### Identifying a candidate with the required band gap among crystals of space group P3m1 that contain sulfur

Using GPAW 26.7.0 with LDA, the band gap is calculated for candidates from 9 crystals of space group P3m1 that contain sulfur, one at a time, until one reaches 0.41 eV within 0.05 eV. The geometries used here are not relaxed with the same method as the properties. They come from an earlier relaxation with PBE. The candidates, with their previously known mean atomic masses, are these:

```
candidate      mean atomic mass (u)
ZnHg2SeS2                    101.61
Zn3Cd5SeS7                    66.35
Zn4Hg4Te3SeS4                103.37
Zn3SeS2                       56.54
K2NaNb3S9                     44.56
ZnHgTeS                      106.41
Hg6TeSe4S                    139.92
Mg2SeS                        39.91
Cd6Se5S                       91.78
```

Among crystals of space group P3m1 that contain sulfur, a higher mean atomic mass has mostly gone with a smaller band gap in earlier results. This trend is used to choose which candidate to try.

Zn4Hg4Te3SeS4 is taken first, and its band gap is 0.00 eV. Since the result is below the target, Cd6Se5S is chosen next for its lower mean atomic mass of 91.78 u. Its result is 0.28 eV. This is too low, so a crystal with a lower mean atomic mass comes next: Zn3Cd5SeS7, whose mean atomic mass is 66.35 u. It gives 0.43 eV. The result is within tolerance of the target, which identifies this as the crystal sought.